### Lattice parameter a across crystals of space group P-62m that contain phosphorus: search for a target value

This search goes through 11 crystals of space group P-62m that contain phosphorus, calculating the lattice parameter a of each in turn with LDA in SIESTA, until one reaches 6.73 Å within 0.07 Å. Each candidate's mean atomic mass is known in advance and listed below.

```
candidate,mean atomic mass (u)
MgAuP,84.08
AlB5P6,22.24
NaCaP,31.35
InB5P6,29.56
ScB5P6,23.74
ScRuP,59.00
BaNaP,63.76
MgAgP,54.38
Ni6Ge2P,58.71
ZrRuP,74.42
NaSrP,47.19
```

The choice is guided by earlier results for crystals of space group P-62m that contain phosphorus: where the mean atomic mass is higher, the lattice parameter a is mostly larger too.

A first calculation, for ZrRuP, returns 6.39 Å. Below target, so the search moves to a higher mean atomic mass: MgAuP at 84.08 u gives 6.73 Å. That matches the target of 6.73 Å, so this is the crystal the search was looking for. Total: two runs.